To find a crystal among 10 films that contain cadmium with an ionisation energy of 5.25 eV, within 0.03 eV, the candidates were calculated one by one with PBEsol, using GPAW. The band gap of each candidate was already known from earlier calculations and is listed below.

| candidate | crystal structure | film | band gap (eV) |
|---|---|---|---|
| ZnCdTeSe(11-20) | R3m | 6.4 Å | 1.56 |
| CdTe(110) | zinc blende | 6.9 Å | 1.52 |
| SrCd2As2(0001) | P-3m1 | 7.3 Å | 0.27 |
| Cd2Hg3Te4Se(100) | Imm2 | 6.8 Å | 1.00 |
| MgCdSe2(110) | I-42d | 8.5 Å | 2.03 |
| ZnCd3Se2S2(010) | Cm | 10.3 Å | 1.66 |
| Cd2AsBr(11-20) | P3m1 | 8.9 Å | 0.82 |
| CdS(10-10) | wurtzite | 14.3 Å | 1.32 |
| Cd2SeS(100) | Pmn2_1 | 4.2 Å | 1.98 |
| Cd3Hg3TeSe2S3(10-10) | P31m | 19.3 Å | 0.44 |

Earlier results for films that contain cadmium showed that those with a larger band gap mostly had a higher ionisation energy, and this guided the choice of candidates.

1. Starting with Cd2Hg3Te4Se(100), the ionisation energy was found to be 5.10 eV.
2. This was too low, so a crystal with a larger band gap was tried next: CdTe(110), with a band gap of 1.52 eV. It gave 5.24 eV.

With this result the crystal being looked for had been found, after two runs.